### Searching crystals that contain aluminium for a given minimum direct gap

The question here is which of 14 crystals that contain aluminium has a minimum direct gap of 4.51 eV, within 0.20 eV. We calculate the minimum direct gap one candidate at a time with PBE in GPAW 26.7.0. From earlier calculations, we already know the volume per atom of each candidate:

| candidate | structure | volume per atom (Å³) |
|---|---|---|
| AlBP2 | Pm | 16.2 |
| AlIn4AsP4 | Cm | 25.7 |
| Al2GaInN4 | P-42m | 12.2 |
| LaAlO3 | cubic perovskite | 11.1 |
| Sc3AlO6 | R3 | 11.0 |
| AlGaAg2Te4 | I-4 | 31.4 |
| AlIn3N4 | Cmmm | 11.9 |
| Ti2AlPt2P | R3m | 17.5 |
| AlTlH4 | I-4m2 | 15.4 |
| Al2S3 | R-3c | 17.6 |
| HfAl2CdO6 | P-3m1 | 11.6 |
| BaTiAl2O6 | R32 | 11.2 |
| CaLiAlF6 | P312 | 12.2 |
| Al2BAsP2 | I-4m2 | 18.4 |

Among crystals that contain aluminium, earlier results show that a larger volume per atom mostly comes with a smaller minimum direct gap. This guides which candidate we try next.

We start with AlGaAg2Te4, and its minimum direct gap comes out as 0.58 eV.

As the result falls short of the target, Al2BAsP2, with a smaller volume per atom of 18.4 Å³, is calculated next and gives 0.83 eV.

This is below the target. The next crystal is Sc3AlO6, whose volume per atom of 11.0 Å³ is smaller. It gives 4.46 eV.

That settles it: this is the crystal we were looking for, found after three runs.